Goal: a minimum direct gap of 4.053 eV for ZrHfO4 (Pc), within 0.010 eV, by choice of biaxial strain in the (010) plane. The runs are done with LDA in GPAW. Before the calculations, each structure was relaxed using PBE. The choice of settings is limited to 0, +0.75, +1.5 and +2.25 %.

We start at 0 % and obtain 4.104 eV. The first result, taken at an end of the range, was too high. This leaves only one direction open. Running with +1.5 % gives 3.954 eV. The last two runs define a line that meets the target near +0.51 %. Running at +0.75 %, the nearest setting, gives 4.048 eV. The result lies within the tolerance, and the target of 4.053 eV is met after three runs.